Search among crystals of space group Pm for a target maximum zone-centre phonon frequency without LO shift

Among 11 crystals of space group Pm, the search looks for a maximum zone-centre phonon frequency without LO shift of 351 cm⁻¹, allowing 5 cm⁻¹. Each candidate is calculated separately with PET-MAD-S 1.6+D3(BJ) in UPET. Known values of the volume per atom, from previous calculations, for all candidates:

| candidate | volume per atom (Å³) |
|---|---|
| Sn4SeS7 | 23.30 |
| Ga6SbAsP4 | 21.59 |
| GaInS2 | 23.65 |
| Li2Mo6P3Cl3 | 18.87 |
| Mo4Te2Se3S3 | 20.69 |
| InSb3Te4Se2 | 30.43 |
| TaInSe2S2 | 23.49 |
| MgZn2CdSe4 | 24.56 |
| ZrHfSeS3 | 23.29 |
| Y3Sc2InN6 | 13.11 |
| Al6SbAsP4 | 21.92 |

Among crystals of space group Pm, a larger volume per atom has mostly gone with a lower maximum zone-centre phonon frequency without LO shift in earlier results. The search uses this as a guide.

For Ga6SbAsP4, the first candidate, the maximum zone-centre phonon frequency without LO shift is 372 cm⁻¹.

Above target, so the next candidate is Al6SbAsP4, with a larger volume per atom of 21.92 Å³. It gives 440 cm⁻¹.

The result for Al6SbAsP4 runs against the expected trend. The volume per atom does not fully determine the outcome. Further candidates follow. Since the value is above the target, the search moves to a larger volume per atom. MgZn2CdSe4, at 24.56 Å³, yields 304 cm⁻¹.

Linear estimate from the last two results: a volume per atom of about 23.65 Å³. The closest remaining candidate is GaInS2, at 23.65 Å³. Result: 352 cm⁻¹.

With this result inside the tolerance, the crystal is identified and the search is complete after four runs.